Among 12 crystals that contain zinc, one with a transverse speed of sound of 4.26 km/s ± 0.10 km/s is sought. Each candidate is calculated in turn, using PBEsol in the unnamed plane-wave code.

Mean nearest-neighbour distance from earlier calculations, by candidate:

| candidate | mean nearest-neighbour distance (Å) |
|---|---|
| MgZn5S6 (Pmm2) | 2.329 |
| ZnCd3Te2Se2 (Cmm2) | 2.584 |
| Zn2SnS3 (P-3m1) | 2.583 |
| Mg3ZnF8 (Immm) | 1.998 |
| ZnAg2SnS4 (I-4) | 2.382 |
| ZnHgTeSe (P3m1) | 2.590 |
| Zn4SiGe3O12 (R3) | 1.874 |
| ZnCd3HgTe5 (Cm) | 2.738 |
| MgZnCd2O4 (Amm2) | 2.029 |
| Zn2CdTe2S (Cm) | 2.467 |
| MgZnAl2Ga2O8 (Imm2) | 1.937 |
| MgZn2O3 (P3m1) | 1.970 |

Guide for the choice: in earlier results on crystals that contain zinc, those with a larger mean nearest-neighbour distance mostly had a lower transverse speed of sound.

Candidate 1, Mg3ZnF8: transverse speed of sound 3.58 km/s.

That is too low. Next comes a crystal with a smaller mean nearest-neighbour distance: Zn4SiGe3O12, at 1.874 Å. It gives 4.25 km/s.

This crystal matches the target of 4.26 km/s. The search ends after two runs.